**Finding the biaxial strain in the (001) plane at which CoSi2 (fluorite) reaches a target in-plane stress**

We look for the biaxial strain in the (001) plane that brings the in-plane stress of CoSi2 (fluorite) to 3.567 GPa (tolerance 0.300 GPa), calculating with PBEsol in VASP 6.6.1. Keep in mind that runs are restricted to -1.6, -0.8, +0.8 and +1.6 %.

At -0.8 %, the result is -1.680 GPa. So far the result is too low. We know that more stretching needs more tensile stress. That points to +0.8 %, which gives 1.717 GPa. A straight line through the last two runs reaches the target at about +1.67 %. The nearest available setting is +1.6 %, which gives 3.468 GPa. That is within the tolerance, so the search stops here.